For TiW (Cmmm), we search for the biaxial strain in the (010) plane that gives a volume per atom of 16.57 Å³ within 0.03 Å³, using PBE in CP2K. A run is possible at 0, +1, +2 and +3 %, and at no setting in between or beyond.

Starting at 0 %, the calculation gives 16.16 Å³.

Because the value is too low and stretching a crystal usually gives it more volume, the search chooses +1 % next. That run returns 16.31 Å³.

A straight line through the last two runs reaches the target at about +2.7 %. The nearest available setting is +3 %, which gives 16.63 Å³.

The runs at +1 % and +3 % enclose the target. A run at +2 %, between the two, yields 16.47 Å³.

The search ends without a match. The target of 16.57 Å³ lies between the results for the neighbouring settings +2 % and +3 %, yet both miss the tolerance. Of the two, +3 % comes closest with 16.63 Å³. Linear interpolation puts the target at roughly +2.6 %.

This table collects the runs described so far and keeps their order of execution.

<table>
<tr><th>strain (%)</th><th>volume per atom (Å³)</th></tr>
<tr><td>0</td><td>16.16</td></tr>
<tr><td>1</td><td>16.31</td></tr>
<tr><td>3</td><td>16.63</td></tr>
<tr><td>2</td><td>16.47</td></tr>
</table>